We look for a crystal with a bulk modulus of 173.07 GPa, give or take 8.00 GPa, among 13 crystals of space group R-3m. Each candidate is calculated in turn with PET-MAD-S 1.6 in UPET 0.3.1.

The candidates and their mean nearest-neighbour distance, as known from earlier calculations, are these:

```
candidate  mean nearest-neighbour distance (Å)
Zr3PtS8                                 2.4866
SnPb6Te7                                3.2570
Hf3Ti4N7                                2.1767
KNaI2                                   3.3176
NaInF4                                  2.1717
Li4AgI5                                 3.0017
YSc2Ga2N5                               2.2128
Tl2CS                                   2.6129
Hf3PtS8                                 2.4781
GaCuO2                                  1.8869
Ti3PtS8                                 2.4124
Ti5SiN8                                 1.9484
Y4GaSb                                  3.0159
```

In crystals of space group R-3m, as earlier results show, the bulk modulus mostly decreases as the mean nearest-neighbour distance becomes larger. This served as our guide in the search. Our first candidate, Tl2CS, gives a bulk modulus of 82.57 GPa. To bring the value up, we take NaInF4, which has a smaller mean nearest-neighbour distance (2.1717 Å). This gives 69.24 GPa. Against expectation, NaInF4 took us further from the target. The mean nearest-neighbour distance is clearly not the only factor, so we keep searching. Since the value is too low, the next choice is GaCuO2, with a smaller mean nearest-neighbour distance of 1.8869 Å. Its result is 168.37 GPa. That matches the target of 173.07 GPa, and the search stops after three runs.